### Search over pressure for a target mean nearest-neighbour distance in Ca2ZrTiO6 (P4/mmm)

We have been determining, by calculation with PET-OMAD-S+D3(BJ) in UPET 0.3.1, which pressure gives Ca2ZrTiO6 (P4/mmm) a mean nearest-neighbour distance of 2.090 Å to within 0.001 Å. Only the settings 0, 2, 4 and 8 GPa were available for runs, and no values between them have been computed.

We began at 0 GPa and obtained 2.105 Å.

The value obtained so far was too high, and since pressure usually brings the atoms closer together, the search moved to 4 GPa, which gave 2.090 Å.

The result matches the target of 2.090 Å within the tolerance, and with two runs made the search was finished.